Crystals of space group R-3m: looking for a given density

The task is to find which of 12 crystals of space group R-3m has a density of 4.09 g/cm³, within 0.20 g/cm³. We calculate the density for one candidate at a time with PBE+D3(BJ) in VASP.

The table below lists the mean atomic mass of each candidate, which is already known.

```
candidate  mean atomic mass (u)
In3Te4                   122.12
Ca2O                      32.05
Ta2SiS2                   90.82
Pt2Te3                   154.59
Sb2TeSe2                 105.81
In4Te3                   120.30
Mo4Se3                    88.67
CsNaF2                    48.47
Bi3Se4                   134.69
Hf3Te4                   149.41
Tl2O                     141.59
Sc2Sb2Te3                102.32
```

Among crystals of space group R-3m, a higher mean atomic mass mostly goes with a higher density, according to earlier results. That helps us decide which candidate to try.

The search begins with In4Te3. Its density is 6.67 g/cm³.

That is too high, so we move to a crystal with a lower mean atomic mass: Mo4Se3, at 88.67 u. It gives 8.77 g/cm³.

The result for Mo4Se3 breaks the rule of thumb, a reminder that the mean atomic mass is not the only factor. The search continues. To bring the result down, we choose Ca2O, whose mean atomic mass of 32.05 u is lower. Its result is 2.54 g/cm³.

The last two results give a linear estimate of about 46.14 u for the mean atomic mass. Of the crystals still left, CsNaF2 is closest at 48.47 u. Its result is 4.17 g/cm³.

This is the crystal we were looking for, so the search stops here.